Finding the biaxial strain in the (001) plane that gives Li6MoSiO8 (Pm) the wanted mean nearest-neighbour distance

This entry tracks the search for the biaxial strain in the (001) plane that brings the mean nearest-neighbour distance of Li6MoSiO8 (Pm) to 1.7898 Å, within 0.0009 Å, using PET-OMAD-S calculations in UPET 0.3.1. The available runs cover -1.5, 0, +1.5 and +3 %, and nothing in between or beyond.

A first calculation at 0 % comes out at 1.7762 Å. The value so far is too low. Since stretching a crystal usually moves its atoms apart, the next setting to try is +1.5 %, which gives 1.7825 Å.

Going by a straight line through the last two runs, the target should be at about +3.2 %. Running at the nearest setting, +3 %, gives 1.7893 Å. That counts as a match for the target, and the search ends here after three runs.